Sought: the pressure at which NbC (rock salt) has a Fermi velocity of 8.582 ×10⁵ m/s, within 0.007 ×10⁵ m/s. Calculations with r2SCAN in the unnamed code. Of all settings, only 0, 1.5, 3 and 6 GPa can be used for runs.

First run at 0 GPa gives 8.447 ×10⁵ m/s. Since the first run, at an extreme setting, fell short, the remaining candidates all lie on one side. 1.5 GPa gives 8.483 ×10⁵ m/s.

By a straight line through the last two runs, the target lies at about 5.6 GPa. Run at 6 GPa, the nearest available: 8.586 ×10⁵ m/s. The search is complete after three runs, as this result lies within tolerance.